For AlGaIn2N4 (P3m1), the biaxial strain in the (11-20) plane is changed until the density is 5.80 g/cm³, within 0.01 g/cm³. All runs are done with PBE in VASP 6.6.1. Only the values 0, +0.5, +1 and +1.5 % can be sampled in the calculations.

The starting point is 0 %. It gives 5.85 g/cm³. The last value was too high. It is known that stretching a crystal usually lowers its density. This points to +1 % as the next setting. The run gave 5.77 g/cm³. A linear estimate from the last two runs puts the target near +0.62 %. The closest setting is +0.5 %. It gives 5.81 g/cm³. The result is within the tolerance, so the search stops. In total we made three runs.